**Dependence of the volume per atom of Al4CoIr (Cmmm) on strain along [100] under uniaxial stress**

This section finds the strain along [100] under uniaxial stress giving Al4CoIr (Cmmm) a volume per atom of 15.713 Å³, within 0.010 Å³, using PBEsol calculations in Quantum ESPRESSO. Runs exist for -1.5, -0.75, 0, +0.75 and +1.5 % only. Other settings are not covered.

A first calculation at -1.5 % gives 15.649 Å³.

Value so far: too low. Physically, stretching a crystal usually gives it more volume. The search therefore moves to -0.75 %, with the result 15.714 Å³. This value meets the target within the tolerance, and the search is finished after two runs.